For HfSnS4 (P3m1), the biaxial strain in the (0001) plane yielding a strain normal to the plane of -0.673 % to within 0.100 % is sought. PBE+D3(BJ) calculations with GPAW 26.7.0 are used for this purpose. Runs could be performed at -2, -1, +1 and +2 % only.

At +2 %, a value of -1.226 % is obtained. -1 % was tried next, because the value so far was too low and a crystal that is stretched in a plane usually gets thinner across it. It gave 0.545 %. From a straight line through the two most recent results, the target is expected at about +1.1 %. At +1 %, the nearest available setting, -0.621 % is obtained. The target of -0.673 % is thus met within the tolerance, and no further runs were required.